Goal: find the pressure at which the volume per atom of Si5Ge6Pb (P3m1) reaches 22.60 Å³, within 0.03 Å³. Calculated with HSE06 in the unnamed plane-wave code. The available settings are 0, 0.5, 1 and 1.5 GPa. Nothing in between can be run.

First calculation at 0 GPa gives 22.81 Å³. Value too high at this point. Pressure lowers the volume per atom, so we try 0.5 GPa next. The run gives 22.66 Å³. Still short of target. Pushed on to 1 GPa. Result is 22.51 Å³. The search ends here. The results for 0.5 GPa and 1 GPa bracket 22.60 Å³, but both miss the tolerance. 0.5 GPa comes closest with 22.66 Å³. A line through the two results hits 22.60 Å³ near 0.70 GPa.